Among 10 crystals that contain aluminium, we want one whose band gap comes to 1.774 eV, within 0.080 eV. Calculations run one candidate at a time with r2SCAN in GPAW 26.7.0. The geometries come from an earlier relaxation with PBE.

The mean atomic mass of each candidate is known beforehand and is shown below.

```
candidate            mean atomic mass (u)
Al5InN6 (P2/m)                       27.8
Al2Ga4Bi3P3 (P-4m2)                  87.7
Al2GaSbAs2 (I-4m2)                   65.9
Sc2AlInN4 (Cmmm)                     36.0
Al3Ga5As8 (P3m1)                     64.3
AlCu5 (P2/m)                         57.5
AlGaInAs3 (Imm2)                     72.7
AlGaInP3 (Cm)                        50.7
GaAlP2 (Ima2)                        39.7
Al4CuRu (I422)                       45.4
```

In earlier results for crystals that contain aluminium, the ones whose mean atomic mass is higher mostly have a band gap that is smaller, so the mean atomic mass is a useful guide here.

1. The search begins with Al5InN6. Its band gap is 3.932 eV.
2. The result is too high, so the next mean atomic mass should be higher. AlCu5 has 57.5 u. It gives 0.000 eV.
3. A straight line through the last two results puts the target at a mean atomic mass of about 44.1 u. Of the candidates left, Al4CuRu comes nearest (45.4 u), and it gives 0.000 eV.
4. That is too low, so a crystal with a lower mean atomic mass is next: Sc2AlInN4, whose mean atomic mass is 36.0 u. It gives 1.367 eV.

We are closing this search with no hit. Judging by the results so far and the rule we searched by, the mean atomic mass of the wanted crystal should lie between 27.8 u and 36.0 u. None of the untried candidates has a mean atomic mass in that interval. The closest was Sc2AlInN4, with 1.367 eV.